# Search over biaxial strain in the (0001) plane for the mean nearest-neighbour distance of MnBe2 (P6_3/mmc)

Target: mean nearest-neighbour distance of MnBe2 (P6_3/mmc) at 2.1638 Å ± 0.0010 Å. Variable: biaxial strain in the (0001) plane. Method PBEsol, program GPAW 26.7.0. Runs are available only at -0.8, 0, +0.8 and +1.6 %.

At 0 %: 2.1510 Å. +1.6 % was chosen next because stretching a crystal usually moves its atoms apart and the value so far is too low. It gives 2.1644 Å. The result is close enough to 2.1638 Å. Search ends.